### Finding the pressure that gives Sn (I4_1/amd) a target product of resistivity and mean free path

A product of resistivity and mean free path of 8.16 ×10⁻¹⁶ Ω m², within 0.01 ×10⁻¹⁶ Ω m², is targeted for Sn (I4_1/amd) by varying the pressure. All runs were made in SIESTA with PBE. Structural relaxation was done separately with PBEsol, and the relaxed structures were used as input. Calculations can be carried out at 0, 1, 2 and 3 GPa only.

The first run, at 0 GPa, gives 8.26 ×10⁻¹⁶ Ω m². 1 GPa was taken next, giving 8.16 ×10⁻¹⁶ Ω m². This follows because the first run, made at an extreme setting, was too high, so only settings on one side were left. This falls within the tolerance, so the search is complete after two runs.